At which biaxial strain in the (0001) plane does the minimum optical phonon frequency of TiSi2C3 (P3m1) come to 134 cm⁻¹, within 1 cm⁻¹? The search answers this with PBEsol calculations in GPAW. Calculations are available only at -1.5, -0.75, 0, +0.75 and +1.5 %.

The search starts at 0 %. The result is 128 cm⁻¹. The result is too low. A single run cannot show the direction. The next run is at −0.75 %, and it gives 123 cm⁻¹. A straight line through the last two runs reaches the target at about +0.90 %. The nearest available setting is +0.75 %. It gives 133 cm⁻¹. This is within the tolerance. The search ends here.